This section looks for the pressure at which the minimum direct gap of TiSnPb2O6 (P4/mmm) comes to 2.312 eV (to within 0.010 eV). The calculations use PBEsol in VASP 6.6.1. Calculations can be run only at the following settings: 0, 4, 8 and 12 GPa.

We begin at 12 GPa, which gives 2.441 eV.
With the first setting already at the limit of the range and its result too high, every remaining candidate lies on one side. Next in line is 4 GPa, with a result of 2.354 eV.
The last two points, joined by a straight line, reach the target at about 0.1 GPa. The closest available setting, 0 GPa, gives 2.285 eV.
Since 0 GPa and 4 GPa are adjacent settings whose results lie on opposite sides of 2.312 eV, and neither is close enough, no setting satisfies the tolerance. The best available is 0 GPa, which gives 2.285 eV. Linear interpolation suggests the target would lie at about 1.6 GPa.